At what strain along [100] under uniaxial stress is the volume per atom of Cd2TeSe (P4/nmm) equal to 25.611 Å³, within 0.020 Å³? We settle this with r2SCAN calculations in VASP 6.6.1. Calculations can be done at -1.5, 0, +1.5 and +3 % and at no other settings.

At 0 %, the first result is 25.748 Å³. So far the result is too high. We know that stretching a crystal usually gives it more volume. That points us to -1.5 %, and this run gives 25.613 Å³. That meets the target, so we stop after two runs.